At which strain along [1-100] under uniaxial stress does the uniaxial stress of TiO2 (P3_221) come to 0.8 GPa, within 0.1 GPa? Calculations with r2SCAN in VASP 6.6.1 are used to answer this. Calculations are available only at the following settings: -1.6, -0.8, +0.8 and +1.6 %.

The search begins at +0.8 %, which gives 0.4 GPa.
Because more stretching needs more tensile stress, a value that is too low points the search towards +1.6 %, where the result is 0.8 GPa.
As this falls within the tolerance, the search is complete.